# Dependence of the film height of CrGeTe3 (single layer) on biaxial strain in its plane

The question is at which biaxial strain in its plane the film height of CrGeTe3 (single layer) comes to 3.477 Å to within 0.010 Å. It is answered by calculations with PBEsol in VASP 6.6.1. The protocol allows calculations at -2.4, -1.2, 0, +1.2 and +2.4 % and at no intermediate or further settings.

Run 1, at 0 %, gives 3.401 Å. With the result below the target and only one point available, a probe at -2.4 % follows and yields 3.503 Å. The target therefore lies between the results at -2.4 % and 0 %, so the next run is at -1.2 %, between the two. It gives 3.448 Å. No setting meets the tolerance. The target of 3.477 Å lies between the results for the neighbouring settings -2.4 % and -1.2 %, but neither result is close enough. The nearer is -2.4 %, with 3.503 Å. A straight line between the two results reaches the target at about -1.8 %.

The following table lists the runs in full, in the order in which they were done.

```
strain (%)  height (Å)
0                3.401
-2.4             3.503
-1.2             3.448
```